## Screening of crystals that contain silicon for a target band gap

It was to be determined which of 9 crystals that contain silicon has a band gap of 6.0 eV within 0.2 eV. Candidates were calculated one after the other using the unnamed plane-wave code at the PBE0 level. Structural relaxation had been performed with PBEsol before the calculations reported here.

For all candidates, the mean atomic mass was known beforehand. The values are given below.

| candidate | structure | mean atomic mass (u) |
|---|---|---|
| Si2SnC3 | Imm2 | 35.2 |
| ZrSi2O6 | C222 | 27.0 |
| SnSiO4 | C2 | 35.1 |
| ZnSiN2 | R3m | 30.4 |
| TiSiO4 | C2 | 23.3 |
| ZnSiO3 | Ibam | 28.3 |
| HfSiSn2O8 | P3m1 | 47.7 |
| HfSi4Ge3O16 | P1 | 31.9 |
| Si4GeSnO12 | C222 | 27.5 |

For crystals that contain silicon, it was found earlier that the band gap is mostly smaller where the mean atomic mass is higher. This trend is used in selecting candidates.

A first calculation for Si4GeSnO12 gave 6.3 eV. Since the last result was too high, a candidate with a higher mean atomic mass was taken. For ZnSiN2 (30.4 u), 2.7 eV was obtained. A linear estimate from the last two results indicated a mean atomic mass of about 27.7 u. The nearest remaining candidate, ZnSiO3 (28.3 u), yielded 6.1 eV. The value of 6.1 eV for ZnSiO3 satisfies the target of 6.0 eV. This concluded the search after three runs.